## Finding a crystal with a set band gap among crystals that contain sulfur

Out of 16 crystals that contain sulfur, we wanted the one whose band gap is 1.18 eV, give or take 0.10 eV. Each candidate was calculated in turn with HSE06@PBE, using GPAW. Before these calculations, the structures were relaxed with PBE, which is a different method from the one used for the values here. What we did know from the start is the mean atomic mass of each crystal:

```
candidate     structure  mean atomic mass (u)
BiSbS3               Cc                 85.38
SrS           rock salt                 59.84
Zn3CdSe2S2         P3m1                 66.33
Ga4TeSeS2            Pm                 68.70
CaLu2S4          spinel                 74.04
Ga2In2SeS3           Pm                 68.03
MgCd5Te3Se2S         Cm                 96.60
Li2ZnSnS4         I-42m                 40.78
Mg6Te3Se2S           Cm                 59.89
Ge4Se5S3             C2                 65.13
Zn3CdS4            Amm2                 54.60
Pb5SeS4            Immm                124.32
Na2CdAu4S4         Ibam                 97.68
Al2S3              R-3c                 30.03
Mg3Se2S           I-4m2                 43.82
K3NbAg6P2S12       I222                 54.34
```

A helpful pattern from earlier work on crystals that contain sulfur is that those with a higher mean atomic mass mostly have a smaller band gap. We can use that to decide which candidate to try. I started with Zn3CdSe2S2, which gives 1.59 eV. This is more than the target, which points toward a higher mean atomic mass. CaLu2S4, with 74.04 u, gives 3.71 eV. This time the rule of thumb failed: CaLu2S4 ended up further from the target. Clearly there is more to it than the mean atomic mass, but the search continues. Since the value lies above the target, Pb5SeS4 is chosen for its higher mean atomic mass of 124.32 u. Its result is 0.81 eV. The result is below the target. I therefore moved to a crystal with a lower mean atomic mass, namely MgCd5Te3Se2S (96.60 u), which gives 1.21 eV. That is close enough to 1.18 eV, so the search stops with this crystal.